**Finding the biaxial strain in the (0001) plane that gives WSi2 (P6_222) a wanted mean nearest-neighbour distance**

We want the mean nearest-neighbour distance of WSi2 (P6_222) to be 2.564 Å, within 0.002 Å, and vary the biaxial strain in the (0001) plane to get there. The calculations use SevenNet-l3i5 in SevenNet. The available settings are 0, +0.8, +1.6 and +2.4 %. Runs at other values are not possible.

At 0 % the result is 2.576 Å. Next run: +0.8 %, which gives 2.565 Å. It was chosen because the first run used a setting at one end of the range and gave too high a value, so all remaining candidates lie on one side. The result falls within the tolerance. No further runs are needed.